# Finding the thickness of a film with (100) faces that gives WO3 (P4/ncc) a target ionisation energy

For WO3 (P4/ncc), we search for the thickness of a film with (100) faces that gives an ionisation energy of 8.258 eV within 0.010 eV, using vdW-DF-cx in SIESTA. Before these calculations, we relax all crystal structures with r2SCAN. Runs exist only at the following settings: 5.2, 7.9, 10.5 and 13.1 Å.

We start at 5.2 Å and obtain 8.072 eV.

A value that is too low at the outermost setting leaves only one direction open. The search therefore tries 7.9 Å next and obtains 8.261 eV. That matches the target of 8.258 eV within the tolerance, and the search ends after two runs.